Finding the biaxial strain in the (0001) plane at which Si (P6_3/mmc) reaches the wanted mean nearest-neighbour distance

I wanted to find the biaxial strain in the (0001) plane at which Si (P6_3/mmc) has a mean nearest-neighbour distance of 2.3736 Å (tolerance 0.0010 Å), so I ran SIESTA with LDA at several settings. Any run I do has to be at one of 0, +1.2, +2.4 and +3.6 %, as no other settings are possible.

At 0 %, the first result was 2.3450 Å. The value so far was too low. Since stretching a crystal usually moves its atoms apart, I knew which side to go to, and the next run at +2.4 % gave 2.3702 Å. That moved toward the target, though not enough. I continued to +3.6 % and got 2.3736 Å. That falls within the tolerance, so I did not need further runs. It took three runs in all.